**Search over biaxial strain in the (11-20) plane for a chosen mean nearest-neighbour distance of MgHCl (P6_3/mmc)**

At which biaxial strain in the (11-20) plane does the mean nearest-neighbour distance of MgHCl (P6_3/mmc) come to 2.043 Å, within 0.001 Å? This was answered with PET-OMat-S calculations in UPET 0.3.1. Runs were possible only at 0, +0.75, +1.5 and +2.25 %.

Run 1 was made at +2.25 % and gave 2.064 Å. The value so far was too high. Since stretching a crystal usually moves its atoms apart, the next run used +1.5 %, which gave 2.058 Å. The last two results, joined by a straight line, pointed to about -0.37 %. The nearest setting was 0 %, which gave 2.043 Å. As this lay within the tolerance, the search stopped here, having used three runs.